## Control of the mean nearest-neighbour distance of SnSeS (single layer) by share of Se replaced by Te

The target is a mean nearest-neighbour distance of 2.740 Å ± 0.005 Å for SnSeS (single layer). The required share of Se replaced by Te is found from SevenNet-l3i5 runs in SevenNet. The accessible settings are restricted to 0, 25, 50, 75 and 100 %.

A first calculation at 50 % yields 2.685 Å. A second point is needed, as the value is too low and its trend unknown. At 25 %, it is 2.666 Å. The step went the wrong way, so 100 %, on the other side, follows. It gives 2.741 Å. The result lies within tolerance, so the search stops after three runs.